Tuning the band gap of GaAs (wurtzite) by share of Ga replaced by Al

For GaAs (wurtzite), the share of Ga replaced by Al that gives a band gap of 0.46 eV, within 0.08 eV, is sought with PBE+D3(BJ) calculations in GPAW. The structures used here were relaxed with PBE in advance. Runs can be made at 0, 16.7, 66.7, 83.3 and 100 % and at no other settings.

A first calculation at 100 % yields 1.71 eV. The first run used the extreme setting and gave a value that is too high, so only settings on one side remain. The next is 83.3 %, which gives 1.36 eV. A straight line through the last two runs reaches the target at about 40 %. The nearest available setting, 16.7 %, gives 0.42 eV. That meets the target of 0.46 eV within tolerance. The search stops here, after three runs.